Among 11 crystals of three elements, a crystal with a formation energy of -0.41 eV/atom, within 0.08 eV/atom, was sought. Candidates were calculated one after another with AM05 in SIESTA 5.4.2. Values of the volume per atom, taken from earlier calculations, were available for all candidates and are listed below.

```
candidate          volume per atom (Å³)
Mg3ZnSe4 (P-43m)                   25.7
Al4As3P (Pmm2)                     22.5
Al3GaTe4 (I-42m)                   26.7
Ti2TaSi2 (P4/mbm)                  15.0
ScBN2 (P3m1)                       10.0
GeSnO4 (P-42_1m)                   11.1
Al2CuRh (Heusler)                  13.2
LuAlO3 (R3c)                       10.0
GeSn2Se3 (P-3m1)                   25.3
W2MoO9 (P-3m1)                     13.8
Ge5SnPb4 (I-4)                     31.9
```

Earlier results for crystals of three elements had shown that those with a larger volume per atom mostly had a higher formation energy. This guided the choice of candidates.

1. First, Ti2TaSi2 was calculated, giving -0.85 eV/atom.
2. Since the value was below the target, the search moved to a larger volume per atom with GeSn2Se3, at 25.3 Å³, which gave -0.41 eV/atom.

The result matched the target of -0.41 eV/atom within the tolerance, so this crystal was the one sought.